## Screening crystals of space group I4/mmm that contain carbon for a target density

Which of 10 crystals of space group I4/mmm that contain carbon has a density of 5.732 g/cm³, to within 0.300 g/cm³? I answer it with LDA in VASP, one candidate after another. Here is the known mean atomic mass of every candidate.

| candidate | mean atomic mass (u) |
|---|---|
| Ti4TaC5 | 43.25 |
| LaGdB8C4 | 30.76 |
| Nb4C3 | 58.24 |
| Zr4TaC5 | 60.59 |
| ZrTa2C3 | 81.53 |
| Hf4TaC5 | 95.50 |
| ZrV2C3 | 38.19 |
| Ti2Nb2C3N | 41.45 |
| Zr2HfC3 | 66.16 |
| Li2CN2 | 10.78 |

I let earlier results for crystals of space group I4/mmm that contain carbon guide the choice. In those, the density is mostly higher where the mean atomic mass is higher.

I start with Hf4TaC5, which gives 13.516 g/cm³. Too high, so I move to a lower mean atomic mass. Ti2Nb2C3N has 41.45 u and comes out at 6.741 g/cm³. From the last two results, a straight line gives about 33.40 u for the mean atomic mass. I take LaGdB8C4 (30.76 u), the nearest candidate left, and get 5.694 g/cm³. This lies within the tolerance, so the search ends with this crystal after three runs.